For Se (P3_221), the pressure is adjusted until the change in volume per atom comes to -13.10 %, within 0.40 %. The change in volume per atom is calculated with PBE+D3(BJ) in ABINIT. Runs are available only at 1.5, 3, 4.5 and 6 GPa.

The first run, at 1.5 GPa, gives -4.98 %. The starting setting was the most extreme one available. Its value exceeded the target. Settings on the far side do not exist, so the search moved the other way. With 3 GPa, the value is -8.42 %. From a straight line through the last two runs, the target lies at about 5.0 GPa. At 4.5 GPa, the nearest setting, the result is -11.06 %. A straight line through the last two runs reaches the target at about 5.7 GPa. The nearest available setting is 6 GPa. It gives -13.25 %. The search finished after four runs. The last result is within the tolerance.